Screening crystals of space group P2/m by mean nearest-neighbour distance

Among 13 crystals of space group P2/m, one with a mean nearest-neighbour distance of 2.3149 Å is sought. The tolerance is 0.0300 Å. Candidates are calculated one after the other with PET-OMat-S+D3(BJ) in UPET.

The mean atomic mass of every candidate is already known. It is listed below.

<table>
<tr><th>candidate</th><th>mean atomic mass (u)</th></tr>
<tr><td>CaCdI4</td><td>110</td></tr>
<tr><td>ScAgI4</td><td>110</td></tr>
<tr><td>Bi4Te5Se</td><td>155</td></tr>
<tr><td>ScAgBr4</td><td>79</td></tr>
<tr><td>NaLaMg4As4</td><td>56</td></tr>
<tr><td>ScAgCl4</td><td>49</td></tr>
<tr><td>NaLaMg4Sb4</td><td>75</td></tr>
<tr><td>ZrSnS4</td><td>56</td></tr>
<tr><td>ScAlIn2N4</td><td>45</td></tr>
<tr><td>Sc5AlN6</td><td>28</td></tr>
<tr><td>W2Se3S</td><td>106</td></tr>
<tr><td>Y3Sc2InN6</td><td>46</td></tr>
<tr><td>PtSnS4</td><td>74</td></tr>
</table>

The candidates are crystals of space group P2/m. For such crystals of space group P2/m, earlier results link a higher mean atomic mass with a larger mean nearest-neighbour distance in most cases. The choice relies on this link.

1. PtSnS4 is calculated first. Its mean nearest-neighbour distance is 2.4255 Å.
2. Too high. The next pick is NaLaMg4As4, whose mean atomic mass is lower, at 56 u. The result is 2.7163 Å.
3. With NaLaMg4As4, the result drifted away from the target. So the mean atomic mass is only a rough guide. The search goes on. To bring the value down, the search moved to a lower mean atomic mass: ScAlIn2N4, with 45 u, gave 2.1826 Å.
4. Drawn straight through the last two results, the line meets the target near 48 u in mean atomic mass. ScAgCl4 comes nearest of the rest, at 49 u. The value is 2.5234 Å.
5. The result is too high. Next comes Y3Sc2InN6, with a lower mean atomic mass of 46 u. Its value is 2.3220 Å.

This crystal is the one sought. The search ends.